This search looks for the strain along [001] under uniaxial stress at which the mean nearest-neighbour distance of Ca4As2O (I4/mmm) equals 2.551 Å, with a tolerance of 0.002 Å. The calculations are done with PBEsol in VASP. Runs can be performed at -1, 0, +1 and +2 % and at no other settings.

A first calculation at +1 % yields 2.564 Å.
The current result is too high, and stretching a crystal usually moves its atoms apart. This points to 0 % as the next setting. The run there gives 2.551 Å.
The target was 2.551 Å. This result is within the tolerance, so no further run is needed.